Using MACE 0.3.16 with MACE-MPA-0, we calculate the shear modulus of 8 crystals of space group P4mm that contain tin one by one until one comes to 39.52 GPa, within 2.00 GPa.

Known values of the volume per atom, from earlier calculations, are as follows:

<table>
<tr><th>candidate</th><th>volume per atom (Å³)</th></tr>
<tr><td>BaSrHfSnO6</td><td>14.37</td></tr>
<tr><td>InCu9SnSb</td><td>14.54</td></tr>
<tr><td>Ti2SnPb3O9</td><td>14.64</td></tr>
<tr><td>Cu4SnAs</td><td>15.38</td></tr>
<tr><td>Mn2AlGaSn2</td><td>17.84</td></tr>
<tr><td>AlCoRuSn</td><td>14.34</td></tr>
<tr><td>Ni3Ag3Sn2</td><td>16.15</td></tr>
<tr><td>Sr2SnBiP2</td><td>30.23</td></tr>
</table>

The choice is guided by earlier results for crystals of space group P4mm that contain tin: where the volume per atom is larger, the shear modulus is mostly lower.

We begin with Sr2SnBiP2, which gives 10.19 GPa.

This is too low, so the next candidate has a smaller volume per atom: Mn2AlGaSn2, with 17.84 Å³. It gives 39.10 GPa.

The result is close enough to 39.52 GPa, and this crystal completes the search.